Which of 10 crystals that contain lithium has a minimum direct gap of 3.317 eV, within 0.060 eV? Candidates are calculated one at a time, using HSE06@PBE in GPAW 26.7.0. The structures were relaxed beforehand with PBE+D3(BJ). Each candidate's mean atomic mass is listed below. No calculation is needed for it.

```
candidate    structure  mean atomic mass (u)
LiH2N             Fddd                  5.74
Li2AuF5           Cmcm                 38.23
LiYPCl             R3m                 40.57
LiAsO2            P3m1                 28.46
LiAgAu2Cl8         P-1                 66.03
LiInI2Br2         P2/m                 89.23
LiPO2             P3m1                 17.48
Li2Mo6P3Cl3         Pm                 56.35
LiAgAu2Br8         P-1                 95.67
LiBiI4            C2/m                120.59
```

Earlier results for crystals that contain lithium show a trend. Those with a higher mean atomic mass mostly have a smaller minimum direct gap. This guides the choice.

LiAgAu2Cl8 is calculated first. It gives 2.494 eV.

The result falls short of the target. So the search moves to a lower mean atomic mass, picking LiYPCl (40.57 u). The result is 3.164 eV.

A straight line through the last two results points to a mean atomic mass of roughly 34.76 u. Among those left, Li2AuF5 is nearest with 38.23 u. Its result is 3.304 eV.

This crystal fits the requirement. No further candidates are needed.